Finding the pressure at which Ba2CdWO6 (Fm-3m) has the desired band gap

This search concerns Ba2CdWO6 (Fm-3m): which pressure brings its band gap to 3.775 eV, within 0.010 eV? Each run is a calculation with TASK in GPAW. The structures used were those relaxed previously with PBEsol, a separate method. The runs are restricted to the settings 0, 3, 6 and 12 GPa. Intermediate values cannot be computed.

The initial run at 12 GPa gives a value of 3.674 eV.

The first value, obtained at the extreme setting, falls short of the target. Only one side is left open, and the next run, with 3 GPa, gives 3.828 eV.

A linear estimate through the two latest runs gives about 6.1 GPa. The run at the nearest setting, 6 GPa, yields 3.775 eV.

Since this is within the tolerance, the search is closed, having taken three runs in total.